At which share of As replaced by Sb does the lattice parameter a of Ga4As3P (P-43m) come to 6.05 Å, within 0.02 Å? PBE calculations in VASP 6.6.1 were used to find out. Runs were restricted to 0, 33.3, 66.7 and 100 %.

The first run, at 0 %, gave 5.69 Å.

The search started from an end setting, where the value was found to be too low. This left settings on one side only. 33.3 % followed and yielded 5.81 Å.

A linear estimate from the last two results put the target at about 100 %. The run was made at 100 %, the closest setting, and gave 6.04 Å.

This satisfied the target value, 6.05 Å, within the tolerance. The search was stopped after three runs.